## Finding the biaxial strain in the (001) plane that gives CuSn3O4 (P4mm) the wanted density

To find out at which biaxial strain in the (001) plane the density of CuSn3O4 (P4mm) equals 5.851 g/cm³ within 0.007 g/cm³, a series of rev-vdW-DF2 runs was made in VASP 6.6.1. We only have calculations at 0, +1, +2 and +3 %, so those are the settings to choose from.

We start at 0 %, which gives 5.990 g/cm³. So far the result is too high. We know that stretching a crystal usually lowers its density, so the search moves to +2 %. That run gives 5.898 g/cm³. The last two points, joined by a straight line, hit the target at about +3.0 %. At +3 %, the nearest setting on offer, the result is 5.853 g/cm³. It is within the tolerance, so the search is done after three runs.